## Adjusting biaxial strain in the (0001) plane to reach a chosen strain normal to the plane in RbBrO3 (R3m)

The task was to determine at which biaxial strain in the (0001) plane RbBrO3 (R3m) has a strain normal to the plane of -0.86 % to within 0.09 %. I answered it with PBEsol runs in VASP 6.6.1. The available settings are limited to -1, -0.5, +0.5 and +1 %, and I have no runs at any other value.

I began with a run at -1 %, which gave 0.95 %. The value so far is too high. Since a crystal that is stretched in a plane usually gets thinner across it, I moved to -0.5 %, which gave 0.50 %.

From a straight line through the last two runs I expected the target near +1.01 %. The run at +1 %, the nearest setting, gave -0.87 %. The result lies within the tolerance of the target, so no further runs are needed.